We have 12 crystals that contain sulfur to choose from. We want one with a mean nearest-neighbour distance of 2.629 Å, give or take 0.010 Å. Each candidate is calculated in turn with rev-vdW-DF2 in VASP. The table below gives the known mean atomic mass of each candidate.

| candidate | structure | mean atomic mass (u) |
|---|---|---|
| TiSn4Se8S2 | P3m1 | 81.2 |
| GeBi3SbS7 | P3m1 | 87.1 |
| ReMoSeS3 | P3m1 | 76.2 |
| GePbS2 | Pmc2_1 | 86.0 |
| TaNbS4 | P1 | 67.0 |
| Ge3PbSe2S2 | Imm2 | 80.9 |
| VS4 | C2/c | 35.8 |
| PdS2 | CdI2 type | 56.8 |
| Ge4Se3S | Cc | 69.9 |
| Hf4Te4SeS3 | P3m1 | 116.6 |
| W3MoSe6S2 | P3m1 | 98.8 |
| Mo4Te2SeS5 | P3m1 | 73.2 |

Earlier results give us a rule of thumb for crystals that contain sulfur. When the mean atomic mass is higher, the mean nearest-neighbour distance is mostly larger too. This guides which candidate we try.

1. The first candidate is TiSn4Se8S2. Its mean nearest-neighbour distance comes out as 2.671 Å.
2. The result is too high. We move to a lower mean atomic mass and take ReMoSeS3 (76.2 u). It gives 2.428 Å.
3. The linear estimate from the last two results is a mean atomic mass of about 80.3 u. Ge3PbSe2S2, at 80.9 u, is the nearest one left. Its result is 2.623 Å.

The search is over after three runs: this crystal is the one we were looking for.